In this example we wanted to know at which share of P replaced by Se the lattice parameter c of GaIn3P4 (Amm2) reached 11.56 Å, within 0.02 Å. We answered this with PBEsol calculations in the unnamed code. We restricted ourselves to 0, 6.25, 12.5 and 25 %, because no calculations could be carried out at any other setting.

The first run, at 12.5 %, gave 11.64 Å. That was too high. To learn which way the value changed, we ran a second calculation at 6.25 %, which gave 11.61 Å. The last step went the right way but not far enough. We moved further, to 0 %, and got 11.55 Å. Since this was close enough to the target of 11.56 Å, no further runs were needed.